## Finding a crystal with a chosen change in volume per atom among lutetium-doped crystals that contain oxygen

Which of 12 lutetium-doped crystals that contain oxygen has a change in volume per atom of -2.6 %, within 0.2 %? We calculate the change in volume per atom with PET-OMat-S in UPET 0.3.1, one candidate at a time.

The table below gives the distance to the site's neighbours for each candidate, taken from earlier calculations.

| candidate | crystal structure | defect | mean distance to neighbours (Å) |
|---|---|---|---|
| Ce2YO3 | P-3m1 | Lu-doped, cell of 24 atoms | 2.2752 |
| Ba2ZrSnO6 | P4/mmm | Lu-doped, cell of 30 atoms | 2.8428 |
| ScSbO4 | I-4 | Lu-doped, cell of 48 atoms | 2.0631 |
| NaScO2 | I4_1/amd | Lu-doped, cell of 32 atoms | 2.2461 |
| Sr3V2O8 | R-3m | Lu-doped, cell of 26 atoms | 2.6732 |
| YNbO4 | P2/c | Lu-doped, cell of 24 atoms | 2.3449 |
| LaYAl2O6 | R32 | Lu-doped, cell of 40 atoms | 2.2363 |
| WO3 | P4/nmm | Lu-doped, cell of 32 atoms | 2.0992 |
| LiNbO3 | R3c | Lu-doped, cell of 40 atoms | 2.1911 |
| Ba3MoO6 | C2/m | Lu-doped, cell of 40 atoms | 2.2655 |
| ZrSiO4 | I4_1/a | Lu-doped, cell of 24 atoms | 2.2917 |
| ScAl3O6 | R3 | Lu-doped, cell of 40 atoms | 2.1957 |

Among lutetium-doped crystals that contain oxygen, a larger distance to the site's neighbours usually goes with a smaller change in volume per atom, according to earlier results. This helps us decide which candidate to try next. The search opens with Lu-doped ScSbO4, whose calculated change in volume per atom is 1.0 %. Too high. The next candidate should have a larger distance to the site's neighbours, so we pick Lu-doped YNbO4, with 2.3449 Å, and get -1.2 %. We are too high, which points to a crystal with a larger distance to the site's neighbours. With 2.6732 Å, Lu-doped Sr3V2O8 fits, and it gives -2.7 %. This is the crystal we were looking for.